Which of the 13 crystals that contain gallium reaches a minimum direct gap of 1.506 eV, within 0.100 eV, follows from calculations with HSE06@PBE in GPAW 26.7.0, run for one candidate at a time. The crystal structures come from an earlier relaxation with a different method, PBE.

Each candidate comes with a known mean atomic mass, given below.

| candidate | structure | mean atomic mass (u) |
|---|---|---|
| Y2AlGa2InN6 | P1 | 45 |
| AlGaIn2As2P2 | Pm | 67 |
| LiMg6GaO8 | P4/mmm | 22 |
| AlGa2P3 | I-4m2 | 43 |
| Ga2CdO4 | spinel | 45 |
| Li4Y3GaSe8 | R3m | 62 |
| AlGaBP3 | C222_1 | 33 |
| Ca4LiGaAs4 | Cm | 54 |
| GaInAsP | P-4m2 | 73 |
| Al2GaInSb4 | Pm | 91 |
| GaIn2N3 | Cc | 57 |
| Al2GaP3 | I-4m2 | 36 |
| YGa2InO6 | R3 | 44 |

For crystals that contain gallium, earlier results link a higher mean atomic mass to a smaller minimum direct gap in most cases. The choice of the next candidate follows this trend.

1. The first candidate is LiMg6GaO8. Its minimum direct gap is 4.562 eV.
2. The value is too high, so AlGaIn2As2P2, with a higher mean atomic mass of 67 u, comes next and gives 1.127 eV.
3. A straight line through the last two results reaches the target at a mean atomic mass near 62 u. Nearest among those left is Li4Y3GaSe8 (62 u), with a result of 1.505 eV.

This crystal is the one the search looks for, so the search stops here.